### Selection by defect formation energy among point defects in crystals that contain selenium

From a set of 10 point defects in crystals that contain selenium, a crystal with a defect formation energy of 0.65 eV, within 0.10 eV, is to be found by successive PBEsol calculations with GPAW. For each candidate, the maximum shift of a host atom obtained in earlier calculations is summarised in the table below.

```
candidate  crystal structure                                                      defect  max. shift of a host atom (Å)
GaCuSe2                I-42d                                Cu vacancy, cell of 31 atoms                          0.140
ZnGeSeC           I2_12_12_1                           Cu interstitial, cell of 33 atoms                          0.131
HfTeSe                     –                         Te vacancy, sheet, cell of 35 atoms                          0.389
Bi3SbSe6                   –           Se vacancy (site 1 of 6), sheet, cell of 19 atoms                          0.181
SnSeS                      –  Sn vacancy (next to 2 S and 4 Se), sheet, cell of 26 atoms                          1.108
SnSe               rock salt                                Sn vacancy, cell of 31 atoms                          0.064
Cd3Te2Se                  Pm                  Cd vacancy (site 6 of 6), cell of 23 atoms                          0.294
BiSbTe2Se                  –           Te vacancy (site 3 of 4), sheet, cell of 19 atoms                          0.265
WSeS                       –                   S-on-Se antisite, sheet, cell of 36 atoms                          0.046
Mo4Se7S                    –           Se vacancy (site 1 of 3), sheet, cell of 35 atoms                          0.102
```

Earlier results for point defects in crystals that contain selenium show that a larger maximum shift of a host atom mostly goes with a higher defect formation energy, and this trend is used to guide the choice of candidates.

A value of 2.60 eV is obtained for the Se vacancy in Mo4Se7S, the first candidate. The value exceeds the target, so a candidate with a smaller maximum shift of a host atom is chosen. For the S-on-Se antisite in WSeS (0.046 Å), -0.56 eV is obtained. As the result is too low, the Sn vacancy in SnSe is calculated next, its maximum shift of a host atom of 0.064 Å being larger. It yields -0.05 eV. The wanted crystal could not be located among the candidates examined. It is inferred from the results and the governing rule that its maximum shift of a host atom lies between 0.064 Å and 0.102 Å, a range in which no untried candidate is found. Across the three runs performed, the closest value, -0.05 eV, was computed for the Sn vacancy in SnSe.